The search covers 11 crystals that contain arsenic. The goal is an effective hole mass of 0.104 mₑ, within 0.007 mₑ. Each candidate is calculated in turn with PBE+D3 in CP2K 2026.2. The geometries come from an earlier relaxation with PBE.

The minimum direct gap of each candidate is known from earlier calculations. The table lists it.

```
candidate    structure  minimum direct gap (eV)
Al4AsP3            R3m                    2.251
AlGa2SbAs2          Cm                    0.315
LiGaAsI            R3m                    0.669
Al5As4P            R3m                    1.896
Al6GaAs6N         Imm2                    0.953
Ga3AlAs4         P-43m                    0.452
Al4SbAsP2           Cm                    0.952
Al6GaAs6P         Imm2                    1.467
Al3GaIn2As6         Cm                    0.498
Ga3BAs4          P-43m                    0.515
Al2Ga2InAs5         Cm                    0.497
```

The candidates are crystals that contain arsenic. In earlier results for such crystals, a larger minimum direct gap mostly went with a larger effective hole mass. This rule guides the search.

1. Al6GaAs6P goes first and gives 0.250 mₑ.
2. That is too high. The next candidate has a smaller minimum direct gap. It is Ga3AlAs4, at 0.452 eV, and it gives 0.077 mₑ.
3. By a straight line through the last two results, the target lies near a minimum direct gap of 0.610 eV. LiGaAsI comes closest among the rest (0.669 eV) and gives 0.156 mₑ.
4. A straight line through the last two results reaches the target at a minimum direct gap near 0.526 eV. The closest candidate still left is Ga3BAs4 (0.515 eV), which gives 0.099 mₑ.

Its value meets the target of 0.104 mₑ. This is the crystal that was looked for.